It was to be determined at which strain along [1-100] under uniaxial stress the maximum zone-centre phonon frequency without LO shift of SiC (P6_3mc) comes to 902 cm⁻¹ within 1 cm⁻¹. Calculations were performed with the unnamed plane-wave code at the PBE level. The accessible settings are restricted to -1.6, -0.8, 0, +0.8 and +1.6 %, and no runs are possible at any other value.

The first run, at -0.8 %, gave 899 cm⁻¹. The first value lies below the target. To establish which way to proceed, a second run was carried out at 0 %. The result was 896 cm⁻¹.

A linear estimate from the two most recent runs gives about -1.60 %. Since -1.6 % is the nearest available setting, it was used. The result was 902 cm⁻¹. The tolerance is met, and the search is concluded with three runs in total.